### Screening crystals of space group P6/mmm by volume per atom

We searched 9 crystals of space group P6/mmm for one with a volume per atom of 7.64 Å³, within 0.60 Å³, computing the volume per atom of each candidate in turn with PBE in VASP. The candidates and their known mean atomic mass are as follows.

```
candidate  mean atomic mass (u)
CaO3                         22
HoAuCl4                      84
NaB5                         13
TaTlO2                      104
Tl2Br                       163
HgSe2                       120
GeSbTe3                     115
Zr2TiS4                      51
GaBiSe4                      99
```

In earlier results for crystals of space group P6/mmm, the volume per atom was mostly larger where the mean atomic mass was higher. The search uses this as a guide.

For Tl2Br, the first candidate, the volume per atom is 33.48 Å³.

The value is above the target, and the next candidate therefore has a lower mean atomic mass. For CaO3, with 22 u, the result is 21.43 Å³.

Too high, so a lower mean atomic mass was needed next. NaB5, with a mean atomic mass of 13 u, yields 7.89 Å³.

The target, 7.64 Å³, is thus matched within the tolerance, and the search ends with this crystal after three runs.